The task is to find which of 14 crystals that contain silicon has a density of 12.5 g/cm³, within 0.4 g/cm³. The density is calculated one candidate at a time with PBEsol in VASP 6.6.1.

The mean atomic mass of every candidate was known beforehand. Here it is:

\begin{tabular}{lrr}
\hline
candidate & structure & mean atomic mass (u) \\
\hline
Zr4WSi5 & R-3m & 69 \\
ErPt2Si2 & I4/mmm & 123 \\
Si3SnO8 & Immm & 28 \\
Ba2CaSi6 & P-3m1 & 54 \\
Ti2WSi2Ge4 & C2 & 70 \\
NbSi & Cmcm & 60 \\
W2MoSi3C3 & I4mm & 65 \\
Ni3IrSi4 & R3 & 60 \\
YVCu2Si4 & P4mm & 47 \\
Pt4SiGe & Pmn2\_1 & 147 \\
HfTiSi6O16 & C2 & 27 \\
TaSi2GeO8 & Pmm2 & 36 \\
Si3CO8 & C2 & 19 \\
NiPd2RuSi8 & Cm & 50 \\
\hline
\end{tabular}

Earlier results for crystals that contain silicon show that those with a higher mean atomic mass mostly have a higher density. That gives a sensible way to choose which candidate to try. The first candidate is NiPd2RuSi8, and its density comes out at 5.6 g/cm³. Since the value falls short, the next candidate is ErPt2Si2, whose mean atomic mass of 123 u is higher. The result is 12.2 g/cm³. This crystal is the answer, since its result is within the tolerance of the target.